Volume per atom of AlInSbN (R3m) as a function of strain along [1-100] under uniaxial stress

Which strain along [1-100] under uniaxial stress gives AlInSbN (R3m) a volume per atom of 21.545 Å³ within 0.009 Å³? Calculations with PET-MAD-S 1.6 in UPET answer this. No settings other than -2.25, -1.5, -0.75 and 0 % can be run.

The first run, at -2.25 %, gives 21.372 Å³. The current value is too low. It is known that stretching a crystal usually gives it more volume. Accordingly, -1.5 % comes next and yields 21.430 Å³.

The last two runs, joined by a straight line, point to about -0.01 %. At 0 %, the nearest setting available, the result is 21.549 Å³. This is within the tolerance, so the search ends after three runs.